### Ba2ZrTiO6 (Pmm2): pressure required for a target lattice parameter c

The question is at which pressure the lattice parameter c of Ba2ZrTiO6 (Pmm2) reaches 4.129 Å, within 0.005 Å. Calculations with PBEsol in VASP 6.6.1 answer it. Runs could be performed at 0, 3, 6 and 9 GPa and at no other settings.

The search starts at 0 GPa, which gives 4.162 Å.

The result is too high, and because pressure usually shortens the lattice parameters, the search moves to 6 GPa, where the value is 4.095 Å.

Drawn through the last two runs, a straight line meets the target at about 3.0 GPa. The next run is at 3 GPa, the nearest setting, and gives 4.127 Å.

This is close enough to the target, and three runs suffice.